Which of these 10 crystals of space group P-3m1 has a bulk modulus of 85 GPa, give or take 2 GPa? We work through them one by one with PBEsol runs in GPAW 26.7.0.

The table below gives the mean nearest-neighbour distance of each candidate, taken from earlier calculations.

| candidate | mean nearest-neighbour distance (Å) |
|---|---|
| BaMg2As2 | 2.8256 |
| KIrS2 | 2.5761 |
| Ca3SeO2 | 2.5253 |
| CdPb2Te2S | 2.9763 |
| LiIrS2 | 2.4452 |
| BaMg2Sb2 | 3.0041 |
| Si2Ge | 2.3803 |
| NaIrS2 | 2.5085 |
| Li5Al4 | 2.7210 |
| Mg2SnS3 | 2.6569 |

The choice is guided by earlier results for crystals of space group P-3m1, where a larger mean nearest-neighbour distance mostly came with a lower bulk modulus.

1. Run 1 is Li5Al4, and the bulk modulus comes out as 44 GPa.
2. Too low, so we chose Si2Ge, with a smaller mean nearest-neighbour distance of 2.3803 Å. It gives 86 GPa.

That settles it: this is the crystal we were looking for.